We search 11 crystals that contain manganese for a maximum zone-centre phonon frequency without LO shift of 577 cm⁻¹, within 20 cm⁻¹. Each candidate is calculated in turn with MACE-MPA-0 in MACE 0.3.16.

The following table gives the mean nearest-neighbour distance of every candidate. The values come from earlier calculations.

```
candidate	mean nearest-neighbour distance (Å)
MnRuP2 (Pmc2_1)	2.302
MnWAs (P4/nmm)	2.481
Ti2VMn2Zn3 (Amm2)	2.574
MnAl2Mo3 (P4mm)	2.614
Mn2AlSb (P2_1)	2.541
TiMn3O6 (R3)	1.968
MnCoSiGe (P2_1)	2.336
MnFe2Pd (P-6m2)	2.522
MnPbO4 (Cmmm)	1.979
Mn6PtRuN2 (P4/mmm)	2.063
TaMn2B6 (P6/mmm)	1.915
```

Earlier results for crystals that contain manganese show that those with a larger mean nearest-neighbour distance mostly have a lower maximum zone-centre phonon frequency without LO shift. This guides the choice.

We start with MnRuP2, which gives 367 cm⁻¹. The result falls short of the target. We move to MnPbO4, with a smaller mean nearest-neighbour distance of 1.979 Å, and get 609 cm⁻¹. Linear estimate: a mean nearest-neighbour distance of about 2.022 Å. Nearest candidate left: Mn6PtRuN2, with 2.063 Å. Result: 579 cm⁻¹. This is the crystal sought. The search ends after three runs.